Sought here is the biaxial strain in the (001) plane that gives MgSiN2 (I-42d) a mean nearest-neighbour distance of 1.8364 Å within 0.0007 Å. The values come from CHGNet 0.3.0 in the chgnet package. At settings other than -3.6, -2.4, -1.2 and 0 %, no runs can be done.

At 0 %, the first run gives 1.8502 Å. It is known that stretching a crystal usually moves its atoms apart. With the current value too high, that points to −1.2 %, and the run there gives 1.8453 Å.

Drawing a straight line through the last two points puts the target near −3.4 %, so −3.6 % comes next and gives 1.8362 Å. The target of 1.8364 Å is met within the tolerance, and the search is complete after three runs.